Selecting one of the crystals that contain lanthanum by Young's modulus

This section records a search among 11 crystals that contain lanthanum for one with a Young's modulus of 227.2 GPa, within 5.0 GPa. Each candidate was calculated in turn with MACE-MPA-0 in MACE 0.3.16. The following table shows, for every candidate, the volume per atom known from earlier calculations.

| candidate | structure | volume per atom (Å³) |
|---|---|---|
| La2FeBiO6 | P-6m2 | 16.44 |
| La2SeO2 | P-3m1 | 20.85 |
| La3InO | Pm-3m | 25.97 |
| La3TiO6 | Pm | 15.41 |
| La2Al6AuPt | Cm | 20.71 |
| La8Te3Se3N4 | Pm | 27.29 |
| LaDyRu6B4 | P6/mmm | 13.65 |
| LaScB2Se6 | R-3 | 25.71 |
| LaBi3O8 | Cm | 15.48 |
| LaAl2BiO6 | R3 | 11.36 |
| La3Rh3SnSb2 | Amm2 | 23.27 |

I relied on a trend seen in earlier results for crystals that contain lanthanum: where the volume per atom is larger, the Young's modulus mostly falls.

I started with La3InO, which gives 94.5 GPa. Too low, so I looked for a smaller volume per atom and took LaAl2BiO6 (11.36 Å³). The result is 228.4 GPa. This is the crystal sought, with a value that matches 227.2 GPa within the tolerance.